Which of 10 crystals that contain sulfur has a density of states near the Fermi level of 0.846 states/eV per atom, within 0.020 states/eV per atom? The density of states near the Fermi level is calculated with PBEsol in GPAW, one candidate at a time. Previous calculations supply the volume per atom for all candidates. They are collected in the following table.

```
candidate           volume per atom (Å³)
NaS3N (R-3c)                       18.00
In2GeS4 (I-4m2)                    20.94
ZnCu2PbS4 (I-42m)                  20.24
Hg3SnTeS3 (Pmm2)                   22.86
NbV2MoS6 (R3)                      16.06
NiHS2 (Cmcm)                       13.84
ScCu2PS2 (I4/mmm)                  17.87
VS (I4_1md)                        12.86
KLaSn2S6 (P4/mmm)                  24.43
RbLaSn2S6 (P4/mmm)                 24.55
```

Earlier results hold a useful trend for crystals that contain sulfur. Their densities of states near the Fermi level mostly fall as their volumes per atom rise, so a larger volume per atom points to a lower density of states near the Fermi level, and this guides the choice.

We start with NiHS2 and obtain 0.312 states/eV per atom. Below the target: the next choice is VS, with a smaller volume per atom of 12.86 Å³, giving 0.849 states/eV per atom. That meets the tolerance. The search ends here after two runs.